### Screening crystals of space group P4/nmm that contain fluorine for a target lattice parameter c

Among 10 crystals of space group P4/nmm that contain fluorine, which one has a lattice parameter c of 14.3399 Å? The tolerance is 0.2000 Å. Candidates are calculated one after another with PBE+D3(BJ) in Quantum ESPRESSO. For every candidate, the mean atomic mass is known in advance. It is listed below.

```
candidate,mean atomic mass (u)
CaBiS2F,66
BaBiS2F,86
BaSnF4,55
SrCaF4,34
CaGeF4,31
CaCdF4,38
SrSbSe2F,77
CaPbF4,54
CaSnF4,39
SrBiS2F,76
```

For crystals of space group P4/nmm that contain fluorine, earlier results link the mean atomic mass and the lattice parameter c. Where the mean atomic mass is higher, the lattice parameter c is mostly larger. This guides the selection.

First, SrBiS2F is calculated. The result is 13.9255 Å. The value is below the target. The next candidate needs a higher mean atomic mass. SrSbSe2F has 77 u and gives 14.2546 Å. The target is reached with SrSbSe2F, at 14.2546 Å. This took two runs.